For LaP (rock salt) we are looking for the biaxial strain in the (001) plane that gives a density of 5.504 g/cm³, with a tolerance of 0.030 g/cm³. The calculations use PET-OMAD-S in UPET. The settings we can run are -3, -1.5, 0, +1.5 and +3 %, and those are the only ones available to us.

First we try 0 %. The result is 5.237 g/cm³. The value so far is too low. We know that stretching a crystal usually lowers its density, so the next setting should be on the side this points to. That is -1.5 %, and it gives 5.368 g/cm³. From the last two runs, a linear estimate says about -3.1 %. We go to -3 %, as close as we can get, and the result is 5.495 g/cm³. This is close enough to 5.504 g/cm³, and we can stop after three runs.